Question: which of 8 crystals that contain caesium has a minimum direct gap of 5.6 eV, within 0.2 eV? Method: PBE+D3(BJ) in SIESTA 5.4.2, one candidate per run. PBEsol was used for the preceding structure relaxation.

The table below gives the known mean atomic mass of every candidate.

```
candidate	mean atomic mass (u)
CsRbPb2I6 (P4/mmm)	139.4
CsPbBr3 (Pnma)	116.0
Cs2Ag4IBrCl4 (Pm)	87.2
Cs2RbInF6 (Fm-3m)	58.0
Cs3I2Br (Cmmm)	122.1
CsRbPb2Cl6 (P4/mmm)	84.5
CsRbPb2Br6 (P4/mmm)	111.2
Cs2SnF6 (P-3m1)	55.4
```

Among crystals that contain caesium, those with a higher mean atomic mass mostly have a smaller minimum direct gap. The search uses this as a guide. The first candidate is CsRbPb2Br6. Its minimum direct gap comes out at 1.5 eV. The result is below the target. The next candidate should have a lower mean atomic mass. Cs2SnF6, at 55.4 u, gives 5.6 eV. This crystal is the match. The search took two runs.